# Search among crystals of space group Pm for a crystal with a set minimum direct gap

It is to be found which of 11 crystals of space group Pm reaches a minimum direct gap of 1.585 eV to within 0.060 eV. For this, HSE06@PBE calculations in GPAW 26.7.0 are run on one candidate at a time. Relaxation of the crystal structures was carried out earlier with r2SCAN.

Each candidate is listed below with its mean atomic mass, which was known beforehand.

| candidate | mean atomic mass (u) |
|---|---|
| LiAuH2S2 | 45.01 |
| Y2GaInN4 | 52.30 |
| Zr2SbAs3S12 | 50.76 |
| Si2GeSnO8 | 31.29 |
| Hg2Pb6Se5S3 | 133.46 |
| Si5Ge6Sn | 57.91 |
| Al3InAs2P2 | 50.94 |
| YGaIn2N4 | 55.54 |
| Hf2WMoO10 | 56.91 |
| Al2Ga4As3P3 | 54.21 |
| Zn7HgTe8 | 104.94 |

In choosing candidates, use is made of earlier results for crystals of space group Pm, in which a smaller minimum direct gap was mostly found where the mean atomic mass was higher.

A first calculation was made for Y2GaInN4, giving 1.740 eV.

Since the result was too high, Hf2WMoO10 was chosen next for its higher mean atomic mass of 56.91 u. A value of 2.819 eV was obtained.

Contrary to the rule of thumb, Hf2WMoO10 gave a value further from the target, which shows that the mean atomic mass does not decide the matter alone. The search was then continued. Since the result was too high, Hg2Pb6Se5S3 was chosen next for its higher mean atomic mass of 133.46 u. A value of 1.432 eV was obtained.

Since the result was too low, Zn7HgTe8 was chosen next for its lower mean atomic mass of 104.94 u. A value of 1.626 eV was obtained.

The result matches the target, 1.585 eV, and this crystal is accepted. The search is completed after four runs.